Search over biaxial strain in the (111) plane for a target maximum zone-centre phonon frequency without LO shift in MgO (rock salt)

Goal: find the biaxial strain in the (111) plane at which the maximum zone-centre phonon frequency without LO shift of MgO (rock salt) reaches 410 cm⁻¹, within 2 cm⁻¹. We run PBEsol calculations in VASP. We can run the calculations only at -1, 0, +1 and +2 %.

At 0 % the calculation returns 393 cm⁻¹. The result lies below the target. To find out which way to go, we run at +2 % and get 363 cm⁻¹. A straight line through the last two runs reaches the target at about −1.1 %. The nearest available setting is −1 %, and it gives 410 cm⁻¹. The value is close enough to 410 cm⁻¹, so the search closes after three runs.

All runs so far appear here in order:

| strain (%) | max. phonon at Γ, no LO shift (cm⁻¹) |
|---|---|
| 0 | 393 |
| 2 | 363 |
| −1 | 410 |